# A search for a target volume per atom of Ti6CN5 (P2/m) by adjusting the biaxial strain in the (001) plane

The aim is to find the biaxial strain in the (001) plane at which the volume per atom of Ti6CN5 (P2/m) reaches 9.695 Å³, within 0.020 Å³. Calculations with PBEsol in VASP are used to answer this. The choice is limited to 0, +0.8, +1.6 and +2.4 %, because runs were possible only at these settings.

The first run, at 0 %, gives 9.399 Å³.

Up to this point the value was too low. It is known that stretching a crystal usually gives it more volume, so the search moved to +0.8 % and obtained 9.502 Å³.

The last two runs give a linear estimate of about +2.30 %. The nearest setting to this is +2.4 %, where the result is 9.706 Å³.

The difference from the target is within the tolerance, and the search was complete after three runs.